We want to know the shear strain between [11-20] and [1-100] for which the mean nearest-neighbour distance of TiS (NiAs type) comes to 2.475 Å within 0.001 Å. Calculations with PET-OMat-S, carried out in UPET 0.3.1, will tell us. The set of possible settings is fixed: runs can be made at 0, +1.5, +3 and +4.5 %, but not at any other value.

The first calculation, at 0 %, yields 2.481 Å.

Since the first run already sat at an end of the range and came out too high, the search can only move the other way. +3 % gives 2.475 Å.

This meets the target of 2.475 Å within the tolerance, and the search is complete.